Among 10 elemental crystals, we look for one whose Young's modulus comes to 1064.76 GPa within 20.00 GPa, calculating the Young's modulus with PET-OMat-S in UPET for one candidate after another.

The volume per atom of each candidate is already known from earlier calculations and is listed in the following table.

```
candidate,volume per atom (Å³)
Sc (fcc),24.66
Os (hcp),14.36
La (fcc),36.65
Ag (fcc),17.86
Pd (Fd-3m),16.18
S (Pm-3m),17.23
C (P4_32_12),5.67
Sr (fcc),54.86
Re (fcc),15.11
Ta (P6/mmm),18.66
```

Earlier results for elemental crystals show that those with a larger volume per atom mostly have a lower Young's modulus. This guides the choice among the candidates.

1. A first calculation, for Re, gives 411.15 GPa.
2. As the last result is too low, we move to C, whose volume per atom is smaller at 5.67 Å³, and obtain 1076.21 GPa.

The value lies within the tolerance, so this is the crystal the search was meant to find.